# Worked solution: a target longitudinal speed of sound among crystals of two elements

I search 14 crystals of two elements for a longitudinal speed of sound of 5.026 km/s, allowing 0.060 km/s. One candidate at a time, I compute the longitudinal speed of sound with EAM in LAMMPS 22 Jul 2025.

For each candidate I already know the mean nearest-neighbour distance from earlier calculations:

```
candidate	structure	mean nearest-neighbour distance (Å)
TaCo3	Cu3Au type	2.593
Pd3Pt5	I4/mmm	2.753
AlAg7	Fm-3m	2.884
Ag4Pt	R-3m	2.816
Ni3Cu4	I4/mmm	2.521
CoCu2	CdI2 type	2.532
Al4Pt	I4/mmm	2.791
AgMo	R-3m	2.870
CoCu3	I4/mmm	2.544
TaW6	R-3	2.729
AgAu	P4/mmm	2.835
Ag5Pt3	R-3m	2.778
TiAg3	P4/mmm	2.886
Ta7W	P2/m	2.817
```

In earlier results for crystals of two elements, the longitudinal speed of sound is mostly lower when the mean nearest-neighbour distance is larger. This tells me which candidate to try.

My first choice is TaCo3, which gives 5.265 km/s. The value is too high, so the next candidate is Pd3Pt5, with a larger mean nearest-neighbour distance of 2.753 Å. It yields 4.485 km/s. The result is below the target. Next I try TaW6, whose mean nearest-neighbour distance is smaller (2.729 Å), and obtain 5.046 km/s. With this I have found the crystal for the target of 5.026 km/s after three runs.